# Searching over the strain along [110] under uniaxial stress for a wanted volume per atom in BaTiO3 (cubic perovskite)

The aim is to find the strain along [110] under uniaxial stress at which BaTiO3 (cubic perovskite) has a volume per atom of 12.78 Å³, to within 0.01 Å³. The runs use PET-MAD-S 1.6 in UPET. The choice is limited to -0.5, 0, +0.5 and +1 %. Settings in between can't be run.

A first run at 0 % comes out at 12.74 Å³.

We are too low at the moment. Since stretching a crystal usually gives it more volume, +0.5 % is the sensible next step. It comes out at 12.78 Å³. That is within the tolerance, so the search stops here.